Using UPET with PET-OMat-S, a series of runs for ScAs (rock salt) was made to locate the share of As replaced by P that gives a lattice parameter a of 5.444 Å to within 0.008 Å. Runs are restricted to 0, 25, 50, 75 and 100 %.

At 0 %, the initial value is 5.491 Å. The first run was made at one end of the available range, and its result was too high. Only settings on one side of it therefore remain, and the next run uses 25 %, which gives 5.449 Å. Since this is within the tolerance, no further runs are needed, and the search is complete after two runs.